The biaxial strain in the (110) plane at which Li2S (antifluorite) reaches the wanted band gap

Our aim was to tune the biaxial strain in the (110) plane until the band gap of Li2S (antifluorite) came within 0.01 eV of 5.05 eV. All runs were done in ABINIT 10.8.3 with G0W0@LDA. The structures we used were relaxed beforehand with a different method, PBE. The runs were limited to 0, +1.2, +2.4 and +3.6 %, so no other settings were available to us.

At 0 %, the result is 5.15 eV. The value from the first run, at the extreme setting, was too high. With only one direction left to go, we moved on to +2.4 %. This run gave 5.05 eV. We stopped here, since this result is within the tolerance. In total the search took two runs.